We look for the thickness of a hydrogen-capped film with (11-20) faces that brings the band gap of Si3Ge (R3m) to 2.120 eV within 0.070 eV, calculating with PBE in GPAW. The structures used here had been relaxed beforehand with a different method, r2SCAN. Within this protocol, a run can be made at each of 3.9, 7.8, 11.6 and 15.5 Å, and at no setting outside this list.

The first run, at 15.5 Å, gives 0.827 eV.

At the outer end of the range, the first run fell short of the target. This leaves one direction open, and the protocol continues with 7.8 Å. The value obtained there is 1.194 eV.

The last step went the right way but not far enough, so the next run is at 3.9 Å, further on. It gives 2.133 eV.

With this the target of 2.120 eV is met within the tolerance, and the search is complete.